**Dependence of the lattice parameter a of Al4SbPS3 (P-6m2) on pressure**

The aim is the pressure that brings the lattice parameter a of Al4SbPS3 (P-6m2) to 7.59 Å within 0.01 Å. The calculations use PBE in the unnamed plane-wave code. Calculations are available only at 0, 2, 4 and 8 GPa.

The calculation at 8 GPa, the starting point, gives 7.49 Å. The value so far is too low. Since pressure usually shortens the lattice parameters, the next run used 2 GPa, which gave 7.62 Å. From the last two runs, a linear estimate puts the target at about 3.4 GPa. The closest available setting is 4 GPa, which gives 7.57 Å. Neither 2 GPa nor 4 GPa reaches 7.59 Å within the tolerance, although the two neighbouring settings bracket it. A linear fit through both results gives about 3.2 GPa. The best available setting is 4 GPa, with 7.57 Å.